# Candidates from crystals of space group P3 with a required density

Among 10 crystals of space group P3, one with a density of 4.510 g/cm³ (tolerance 0.060 g/cm³) is sought. Candidates are calculated one after the other with MACE-MPA-0+D3(BJ) in MACE.

The following table lists the candidates together with their known mean atomic mass.

| candidate | mean atomic mass (u) |
|---|---|
| BaNa2MgPNO8 | 27.2 |
| SiGeSn2O8 | 38.8 |
| SiGe3O8 | 31.2 |
| BiSbI3Cl3 | 102.2 |
| GeSn3O8 | 46.4 |
| TiSi2CO8 | 20.3 |
| Ba2GaFe3O8 | 45.7 |
| Al4TeSe2S | 53.2 |
| Na4TeSeO6 | 32.9 |
| Si2SnCO8 | 26.2 |

For crystals of space group P3, previous results indicate that the density is mostly higher where the mean atomic mass is higher. This trend is used to choose candidates.

A first calculation, for SiGeSn2O8, yields 3.263 g/cm³. To bring the value up, we go to a higher mean atomic mass. The candidate Al4TeSe2S, at 53.2 u, gives 3.504 g/cm³. Since the value is too low, the next candidate is BiSbI3Cl3, with a higher mean atomic mass of 102.2 u. Its result is 4.521 g/cm³. Since this is within the tolerance of the target, no further crystals need to be examined.